Using r2SCAN in VASP 6.6.1, we search for the biaxial strain in the (100) plane at which the density of V2Mn2O7 (C2/m) equals 3.823 g/cm³ to within 0.006 g/cm³. The calculations, however, can be carried out only at 0, +1, +2 and +3 %, so any answer has to come from among these settings.

We begin at 0 %, where the calculation yields 3.937 g/cm³. To correct a value that is too high, we use the fact that stretching a crystal usually lowers its density. It points to +2 % as the next setting, for which we find 3.863 g/cm³. A straight line through the last two runs reaches the target at about +3.1 %. The nearest available setting is +3 %, which gives 3.823 g/cm³. This meets the target of 3.823 g/cm³ within the tolerance, which brings the search to an end.